This memo tracks a search over 12 crystals that contain aluminium. Target volume per atom: 9.555 Å³, within 0.700 Å³. Runs use PET-MAD-S 1.6 in UPET 0.3.1, one crystal at a time. The table lists the known mean atomic mass of each candidate.

| candidate | structure | mean atomic mass (u) |
|---|---|---|
| Al6As5P | Pm | 47.29 |
| ScAlGa2N4 | R3m | 33.43 |
| Al3GaSb3As | Pm | 73.86 |
| AlGaInAs2P | Pm | 65.39 |
| Al4CuW | I4/mmm | 59.22 |
| AlGaIn2As2N2 | Pm | 63.03 |
| Al2In4Sb4PN | P-4m2 | 87.11 |
| Al2GaIn3N6 | Cm | 46.02 |
| NaZn3Al | P6/mmm | 49.22 |
| Al2In8SbAs3P6 | Pm | 75.24 |
| ZrAlN2 | P-3m1 | 36.55 |
| Ti2Al12WMo | I4/mmm | 43.71 |

Guide for the choice: among crystals that contain aluminium, a higher mean atomic mass has mostly come with a larger volume per atom in earlier results.

The first run is on NaZn3Al. It gives 17.258 Å³. The result is above target. We move to a lower mean atomic mass and pick ScAlGa2N4 (33.43 u). Result: 9.562 Å³. That matches the target of 9.555 Å³. This is the crystal sought.